For MnO (R-3m), a mean nearest-neighbour distance of 2.2284 Å is wanted, within 0.0020 Å. The biaxial strain in the (0001) plane that gives it is found from PBE calculations in the unnamed code. Runs are possible only at 0, +1.5, +3 and +4.5 %.

The search is started at 0 %. The result is 2.2172 Å. The present value is too low. The side to search is set by a known relation: stretching a crystal usually moves its atoms apart. Accordingly +1.5 % is used. It yields 2.2295 Å. The target of 2.2284 Å is therefore reached within the tolerance. The search stops here.